For CoSe (NiAs type), we search for the pressure that gives a volume per atom of 14.47 Å³, with a tolerance of 0.03 Å³. The calculations use PBE in GPAW 26.7.0. The settings we are able to run are 0, 1.5, 3 and 6 GPa, and no others.

At 0 GPa, our first calculation gives 14.68 Å³.
We know that pressure lowers the volume per atom. With the current value too high, that points towards 1.5 GPa, and the run there gives 14.53 Å³.
Since the last step went the right way without reaching the target, we try 3 GPa, further on, which gives 14.38 Å³.
The search ends without a match. The results for 1.5 GPa and 3 GPa, which sit next to each other, bracket the target of 14.47 Å³, yet both miss it by more than the tolerance. 1.5 GPa is closer, at 14.53 Å³, and a linear estimate puts the target at about 2.1 GPa.

For reference, here are all of the runs in the order they were carried out.

```
pressure (GPa)  volume per atom (Å³)
0                              14.68
1.5                            14.53
3                              14.38
```